The question is at which pressure the density of TiO2 (I4_1/amd) reaches 4.01 g/cm³, within 0.01 g/cm³. This is answered by calculations with PET-OMAD-S in UPET. It should be kept in mind that calculations are possible at 0, 1.5, 3 and 4.5 GPa and at no other settings.

Starting at 0 GPa, the result is 3.91 g/cm³.

The value so far is too low. Since pressure raises the density, the next run uses 3 GPa, which gives 3.98 g/cm³.

A linear estimate from the last two runs puts the target at about 4.3 GPa. The closest setting available, 4.5 GPa, was used and gives 4.01 g/cm³.

The target of 4.01 g/cm³ is thus met within tolerance, and the search stops here.

A summary of all runs, in the order of execution, is given here.

| pressure (GPa) | density (g/cm³) |
|---|---|
| 0 | 3.91 |
| 3 | 3.98 |
| 4.5 | 4.01 |